### Finding the thickness of a film with (11-20) faces that gives NiPt (R-3m) a chosen mean nearest-neighbour distance

Calculations with CHGNet 0.3.0 in the chgnet package seek the thickness of a film with (11-20) faces at which the mean nearest-neighbour distance of NiPt (R-3m) equals 2.518 Å, within 0.002 Å. Runs can be made at 5.4, 6.7, 8 and 9.4 Å only.

At 9.4 Å, the first result is 2.559 Å. A result that is too high at an extreme setting leaves settings on one side only. The search therefore continued with 8 Å. This run gave 2.552 Å. The value moved toward the target but did not reach it. So 6.7 Å is tried next. It gives 2.550 Å. The last run came closer without reaching the target. The search continues to 5.4 Å. This yields 2.519 Å. This is within the tolerance, and the search ended.

The following table summarizes the runs. Their order is the order in which they were made.

| thickness (Å) | mean nearest-neighbour distance (Å) |
|---|---|
| 9.4 | 2.559 |
| 8 | 2.552 |
| 6.7 | 2.550 |
| 5.4 | 2.519 |